Calculations with PBE in VASP are used to find the biaxial strain in the (001) plane that brings the volume per atom of NaAlSi2O6 (C2/c) to 10.66 Å³ within 0.02 Å³. Only the following settings can be evaluated: -1.5, -0.75, 0, +0.75 and +1.5 %.

A first calculation at 0 % yields 10.44 Å³.

The value so far is too low. Since stretching a crystal usually gives it more volume, the next run uses +1.5 %, which gives 10.67 Å³.

This satisfies the tolerance, and the search is concluded.